The task is to find, among 14 crystals of two elements, a crystal with an effective hole mass of 0.56 mₑ within 0.05 mₑ. We use PBE in FLEUR MaX-R8.1 and treat the candidates one by one. A relaxation with PBEsol precedes these calculations and fixes the crystal structures. The following table gives, for every candidate, the band gap known from earlier calculations.

| candidate | band gap (eV) |
|---|---|
| GeTe (R3m) | 0.40 |
| BaSe (rock salt) | 1.97 |
| NaCl (rock salt) | 5.17 |
| Si3C5 (P-43m) | 1.35 |
| TiO2 (I4_1/amd) | 2.14 |
| PbCl2 (fluorite) | 3.38 |
| Li3N (P6/mmm) | 1.10 |
| CaSe (rock salt) | 1.97 |
| SiC (wurtzite) | 2.27 |
| Na2Te (antifluorite) | 2.13 |
| Si5Sn3 (P-43m) | 0.47 |
| ZnSe (wurtzite) | 1.40 |
| IrF3 (R-3c) | 1.16 |
| Si7Ge (Pmm2) | 0.53 |

Within crystals of two elements, a crystal with a larger band gap mostly also has a larger effective hole mass, according to earlier results. The choice of the next candidate rests on this.

The first candidate is TiO2, and its effective hole mass comes out as 1.46 mₑ. Since the result exceeds the target, the next candidate has a smaller band gap. We take GeTe (0.40 eV) and find 0.13 mₑ. From a linear estimate through the last two points, the target requires a band gap near 0.96 eV. The nearest remaining candidate is Li3N, at 1.10 eV, which gives 1.36 mₑ. A linear estimate from the last two results places the target near a band gap of 0.64 eV. We take Si7Ge, the closest of those left at 0.53 eV, and obtain 0.21 mₑ. This search does not reach its target of 0.56 mₑ. After four runs, the results and the guiding rule confine the band gap of the wanted crystal to values between 0.53 eV and 1.10 eV, a range that no untried candidate occupies. The value nearest to it is 0.21 mₑ, obtained for Si7Ge.